## Choosing the share of In replaced by Ga that gives InAs (zinc blende) its target Debye temperature

We seek the share of In replaced by Ga at which InAs (zinc blende) has a Debye temperature of 289.63 K (tolerance 5.00 K). The Debye temperature is calculated with r2SCAN, using the unnamed code. We may carry out runs at 0, 25, 50, 75 and 100 % and at no intermediate or additional settings.

Starting at 75 %, the calculation gives 316.66 K. The value is above the target. With a single run the direction is unknown, so we try 100 %, which gives 350.28 K. A straight line through the last two runs reaches the target at about 55 %. The nearest available setting is 50 %, which gives 289.94 K. That lies within the tolerance, and the search is complete after three runs.